For Sc2Ge2Te5 (P-3m1), the strain along [1-100] under uniaxial stress required to bring the band gap to 1.42 eV, within 0.02 eV, was established by a series of B3LYP calculations with VASP. Prior to these calculations, all structures were relaxed at the rev-vdW-DF2 level. No runs are possible at settings other than -4.5, -3, -1.5 and 0 %.

The first calculation, performed at 0 %, yielded 1.54 eV. The first run sat at the edge of the available settings and exceeded the target. The search therefore moved inward to -3 %, where the result was 1.29 eV.

Linear estimation from the last two runs gives approximately -1.4 %. The calculation was therefore performed at -1.5 %, the nearest setting available, and gave 1.42 eV. Agreement within the tolerance was thereby reached after three runs, and the search was ended.